This search seeks the pressure for which ZrMoN2 (P-3m1) has a Fermi velocity of 3.63 ×10⁵ m/s, with a tolerance of 0.01 ×10⁵ m/s. Each run is an LDA calculation performed in CP2K 2026.2. Within this study, a crystal can be evaluated at 0, 2.5, 5 and 7.5 GPa only.

The initial setting is 0 GPa. This gives 3.57 ×10⁵ m/s.

The first run used the extreme setting, and the value it gave is too low. Only settings on one side of the range remain, so 5 GPa is tried next. It gives 3.63 ×10⁵ m/s. The target of 3.63 ×10⁵ m/s is thereby met within the tolerance, and the search stops here.